The question was at which biaxial strain in the (0001) plane the density of InAgAu3 (P3m1) reaches 13.87 g/cm³, within 0.03 g/cm³. It was answered by calculations with LDA in VASP. Calculations are restricted to the settings -2, -1, 0, +1 and +2 %, and no others can be run.

The first run, at 0 %, gave 14.01 g/cm³.

It is known that stretching a crystal usually lowers its density. With the current value too high, the search was therefore moved to +1 %, where 13.86 g/cm³ was found. With this result the target of 13.87 g/cm³ is reached within the tolerance, and the search was ended after two runs.